Among 10 tin-doped crystals, we look for a maximum gap near the Fermi level of 2.996 eV within 0.100 eV, computing each candidate with r2SCAN in VASP.

Earlier calculations give the change in volume per atom for every candidate, as the following table shows.

| candidate | crystal structure | defect | change in volume (%) |
|---|---|---|---|
| Al7As5P2 | R3m | Sn-doped, cell of 42 atoms | 1.447 |
| Al4AsP3 | I-42m | Sn-doped, −0.5% biaxial strain in the (001) plane, cell of 32 atoms | 1.649 |
| Y3InN4 | R-3m | Sn-doped, cell of 32 atoms | -1.059 |
| Al3InP4 | P-4m2 | Sn-doped, cell of 32 atoms | 0.175 |
| AlGa5Sb6 | P3m1 | Sn-doped, cell of 36 atoms | -0.045 |
| ScAlIn2O6 | R3 | Sn-doped, cell of 40 atoms | 3.518 |
| AlCdAsSe | R3m | Sn-doped, cell of 28 atoms | 2.881 |
| Al3AsPN | Imm2 | Sn-doped, cell of 30 atoms | 1.839 |
| MgSiN2 | Pna2_1 | Sn-doped, cell of 32 atoms | 3.691 |
| MgZn2CdO4 | R3m | Sn-doped, cell of 32 atoms | 0.558 |

For tin-doped crystals, earlier results link a larger change in volume per atom with a larger maximum gap near the Fermi level in most cases. The next choice relies on this.

We begin with Sn-doped MgSiN2 and find 4.057 eV. Too high. Next comes Sn-doped Al3AsPN, with a smaller change in volume per atom of 1.839 %. We obtain 0.515 eV. From a linear estimate through the last two points, the target lies at a change in volume per atom of about 3.136 %. Sn-doped AlCdAsSe, at 2.881 %, comes closest and returns 1.234 eV. This is too low, so we take a crystal with a larger change in volume per atom next: Sn-doped ScAlIn2O6, whose change in volume per atom is 3.518 %. It gives 3.015 eV. That is within the tolerance, so the search has found its crystal.